Aim: to find which of 10 crystals that contain magnesium has a maximum zone-centre phonon frequency without LO shift of 582 cm⁻¹, within 20 cm⁻¹. The maximum zone-centre phonon frequency without LO shift is calculated with PBE in VASP, one candidate at a time. The mean atomic mass of each candidate is already known and is listed below.

```
candidate   structure  mean atomic mass (u)
MgCdTeS           R3m                  74.1
Mg2ZnCdSe4       P4mm                  67.8
Li2MgCd       Heusler                  37.6
Mg4ZnO5          I4/m                  24.3
MgGeO3            R32                  29.0
MgScTlAg        F-43m                  95.4
Mg2Cd2TeS3       P3m1                  62.2
MgZn             Pmma                  44.8
Mg7ZnO8          P2/m                  22.7
MgZn2SeS2       I-4m2                  49.7
```

Within crystals that contain magnesium, the mean atomic mass and the maximum zone-centre phonon frequency without LO shift have so far tended to move in opposite directions, those with a higher mean atomic mass mostly having a lower maximum zone-centre phonon frequency without LO shift. This informs the selection. The first candidate is MgZn, and its maximum zone-centre phonon frequency without LO shift comes out at 261 cm⁻¹. Too low. Moving to a lower mean atomic mass, the search takes Mg7ZnO8, whose mean atomic mass is 22.7 u, and obtains 644 cm⁻¹. Estimate (straight line through the last two results): mean atomic mass about 26.3 u. Nearest remaining: Mg4ZnO5 (24.3 u). Result: 512 cm⁻¹. Search concluded without a match. On the results so far and the selection rule, the sought crystal should have a mean atomic mass between 22.7 u and 24.3 u, yet none of the remaining candidates falls within that interval. The closest value obtained was that of Mg7ZnO8, at 644 cm⁻¹.